Searching crystals that contain silver for a target elastic constant C33

Question: which of 16 crystals that contain silver has an elastic constant C33 of 65.42 GPa, within 8.00 GPa? The elastic constant C33 is calculated one candidate at a time with PET-OMat-S in UPET 0.3.1. Each candidate's formation energy is already known from earlier calculations, as listed below.

| candidate | formation energy (eV/atom) |
|---|---|
| Al4AgPd (P4/mmm) | -0.161 |
| CrAgSe2 (R-3m) | -0.297 |
| Cs5AgSe3 (P-62m) | -0.888 |
| Y2AgAuSb4 (P-4m2) | -0.645 |
| YAl3Ag2 (P6/mmm) | -0.299 |
| Ca2AgAuSb4 (P-4m2) | -0.509 |
| Ca2GaAgSe4 (I-42m) | -1.082 |
| Co2Cu2Ag (R3m) | 0.254 |
| Mn2CoAgSb2 (R3m) | 0.049 |
| LiAg2 (P-3m1) | -0.128 |
| In3NiAg (P3m1) | -0.057 |
| InAgAu2Sn (P3m1) | -0.108 |
| In3Ag5 (P-3m1) | 0.041 |
| CoAgW4 (R-3m) | 0.775 |
| CoAg2Sn (P4/nmm) | 0.086 |
| Mn6AlAgC2 (P4/mmm) | -0.098 |

In earlier results for crystals that contain silver, formation energy and elastic constant C33 mostly rise together: a higher formation energy goes with a higher elastic constant C33. The next candidate is chosen on that basis.

Starting with LiAg2: 90.06 GPa. Too high. CrAgSe2, whose formation energy is -0.297 eV/atom, is lower in formation energy and gives 83.60 GPa. Linear estimate: target near formation energy -0.773 eV/atom. Cs5AgSe3, at -0.888 eV/atom, is closest among those left and gives 17.81 GPa. A linear estimate puts the target at a formation energy of about -0.460 eV/atom. Ca2AgAuSb4 comes nearest with -0.509 eV/atom and yields 63.62 GPa. This crystal meets the target within the tolerance. The search stops here.